# Strain along a shortest lattice vector under uniaxial stress and the band gap of BiIO (single layer)

Calculations with LDA, performed in ABINIT, are used to determine the strain along a shortest lattice vector under uniaxial stress at which BiIO (single layer) attains a band gap of 1.558 eV, within 0.010 eV. The admissible settings for a run are limited to 0, +1, +2 and +3 %.

A first calculation at +3 % gives a value of 1.317 eV. The value from the first run was too low, and that run already used an extreme setting. So the search can only go one way. +2 % comes next and gives 1.397 eV. A linear estimate from the last two runs places the target near 0.0 %. The closest available setting is 0 %, which gives 1.552 eV. This satisfies the tolerance. In total the search comprised three runs.